The target is an electron affinity of 4.48 eV for Cs2SnBrCl5 (I4mm), within 0.03 eV. The corresponding thickness of a film with (100) faces is located by a sequence of PBEsol calculations in SIESTA 5.4.2. Runs can be performed at 3.7, 7.4, 11.1 and 14.8 Å and at no other settings.

At 11.1 Å, the first calculation yields 4.42 eV. This is too low, and a single run does not show in which direction to move. A second run is therefore made at 7.4 Å, giving 4.23 eV. Since the last step went the wrong way, the setting is moved to the opposite side, to 14.8 Å, where the value is 4.50 eV. With this result inside the tolerance, the search ends.